# Crystals of space group P4_2/nmc screened for minimum direct gap

Among 11 crystals of space group P4_2/nmc, the target is a minimum direct gap of 1.758 eV to within 0.200 eV. Calculations use r2SCAN in VASP and treat one candidate at a time. Earlier calculations already provide the volume per atom for each candidate. These values are:

```
candidate  volume per atom (Å³)
SnO2                     11.436
TiO2                      9.827
Zn3P2                    18.262
Pb2OF2                   18.776
TiS2                     18.288
ZrO2                     11.301
ZrS2                     20.795
HfO2                     10.928
Zn3As2                   20.283
Mg3As2                   23.627
ZrSe2                    24.149
```

Earlier results show a trend for crystals of space group P4_2/nmc. Those whose volume per atom is larger mostly have a smaller minimum direct gap, and this guides the selection. Candidate 1, TiO2, yields 2.923 eV. The result exceeds the target. Moving to a larger volume per atom, we take SnO2 (11.436 Å³), which gives 1.783 eV. The search therefore ends: this is the crystal sought.